# Matching a target minimum optical phonon frequency within a set of crystals of space group P3m1 that contain phosphorus

Among 9 crystals of space group P3m1 that contain phosphorus, we look for one whose minimum optical phonon frequency comes to 74.44 cm⁻¹, with a tolerance of 2.00 cm⁻¹. We compute the minimum optical phonon frequency candidate by candidate, using r2SCAN in the unnamed plane-wave code. The table below lists the volume per atom for each candidate, taken from earlier calculations.

```
candidate   volume per atom (Å³)
Al3PN2                     13.27
Al6Sb2AsP3                 23.70
Al2Ga4P3N3                 15.20
AlIn2P3                    23.93
AlIn5As3P3                 26.13
Ga6Sb2AsP3                 23.41
Al2In4Sb5P                 31.60
GaBP2                      15.79
In6Sb2AsP3                 29.25
```

For crystals of space group P3m1 that contain phosphorus, earlier results link a larger volume per atom to a lower minimum optical phonon frequency in most cases, and this guides the choice. Our first calculation treats Ga6Sb2AsP3 and gives a minimum optical phonon frequency of 36.27 cm⁻¹. Because the result is too low, we move to a smaller volume per atom and choose GaBP2 (15.79 Å³). Its result is 74.67 cm⁻¹. This matches 74.44 cm⁻¹ within the tolerance, so the search ends here after two runs.